### Selecting from crystals of space group R3m that contain arsenic by volume per atom

Using VASP 6.6.1 with PBE, we calculate the volume per atom of 11 crystals of space group R3m that contain arsenic, one at a time, until one reaches 22.057 Å³ within 0.500 Å³. The table below gives the known mean atomic mass of every candidate.

```
candidate    mean atomic mass (u)
Ga2SbAs                      84.0
Mg2AsF                       35.6
B2SbAs                       54.6
Ga4InSb4As                   95.6
Al5As2P2N                    36.1
Al2SbAs                      62.7
Al2In3BiAs4                  90.7
AlGa3BAs5                    62.2
AlB3As2P2                    33.9
In4As3P                      89.4
In5As4P                      90.5
```

Earlier results for crystals of space group R3m that contain arsenic show that those with a higher mean atomic mass mostly have a larger volume per atom, which guides our choice among them. We start with Al2In3BiAs4, which gives 28.912 Å³. The value is above the target. The next candidate should have a lower mean atomic mass. Al2SbAs has 62.7 u, and it gives 26.824 Å³. To bring the value down, the search moves to a lower mean atomic mass and takes Al5As2P2N (36.1 u), which gives 19.700 Å³. The value is too low, and B2SbAs, having a higher mean atomic mass of 54.6 u, is therefore examined. It gives 16.209 Å³. The result for B2SbAs moved away from the target, against the rule of thumb, so the mean atomic mass is not all that counts. We continue the search. Since the value falls short, we try AlGa3BAs5, whose mean atomic mass is higher at 62.2 u. It gives 22.082 Å³. This crystal fits the search, and no further candidates need to be checked.